For HfTiPb2O6 (I4/m), the minimum direct gap depends on the biaxial strain in the (001) plane. The search seeks a minimum direct gap of 2.204 eV, within 0.009 eV. The calculations use VASP 6.6.1 with PBEsol. The geometries come from an earlier relaxation with PBE. Runs can be made at -2.25, -1.5, -0.75 and 0 % only.

The search starts at 0 %. This gives 2.322 eV. A result that is too high at an extreme setting leaves settings on one side only. The search therefore continued with -0.75 %. This run gave 2.274 eV. By a linear estimate, the target lies at about -1.84 %. The run is made at -1.5 %, the nearest possible setting. It yields 2.210 eV. This is close enough to the target. The search took three runs in all.

All runs are given in the following table. They appear in the order in which they were made.

```
strain (%)  minimum direct gap (eV)
0                             2.322
-0.75                         2.274
-1.5                          2.210
```